Here I look among 8 scandium-doped crystals that contain silicon for one with a substitution energy of 2.733 eV within 0.060 eV, calculating each candidate in turn with r2SCAN in VASP 6.6.1. From earlier calculations, the candidates have the following changes in volume per atom.

```
candidate	crystal structure	defect	change in volume (%)
NiSi2	fluorite	Sc-doped, cell of 24 atoms	5.80
Ti7Nb3Si6	P-62m	Sc-doped, cell of 32 atoms	1.10
Ti3WSi4	Pmm2	Sc-doped, cell of 32 atoms	1.29
Ti2Si3C5	P3m1	Sc-doped, cell of 30 atoms	1.39
WSi2	I4/mmm	Sc-doped, cell of 27 atoms	1.82
CaPtSi3	I4mm	Sc-doped, cell of 25 atoms	-1.17
Ta2Si	I4/mcm	Sc-doped, cell of 24 atoms	0.74
TiSi	Cmmm	Sc-doped, cell of 32 atoms	1.23
```

Earlier results for scandium-doped crystals that contain silicon show that those with a larger change in volume per atom mostly have a higher substitution energy. I use this to choose the next candidate. The first candidate is Sc-doped Ta2Si. Its substitution energy is 0.077 eV. Too low. I move to a larger change in volume per atom and choose Sc-doped WSi2 (1.82 %), which gives 0.828 eV. To bring the value up I need a larger change in volume per atom, so I calculate Sc-doped NiSi2 (5.80 %) and find 2.730 eV. With this I have found the crystal for the target of 2.733 eV after three runs.